### Hf3SnO8 (P-4m2): finding the right pressure for a target band gap

This search looks for the pressure that brings the band gap of Hf3SnO8 (P-4m2) to 2.690 eV (tolerance 0.008 eV). Calculations use PBE in SIESTA 5.4.2. The crystal structures were relaxed beforehand with r2SCAN. The available settings are limited to 0, 2, 4 and 6 GPa, and the answer must be sought among these.

Starting point 0 GPa, result 2.635 eV. Since the first run already used an extreme setting and its value was too low, the search can only move one way. 2 GPa is next and gives 2.694 eV.

Close enough to 2.690 eV, so we're done. Interpolated between runs, exactly 2.690 eV would come at roughly 1.86 GPa.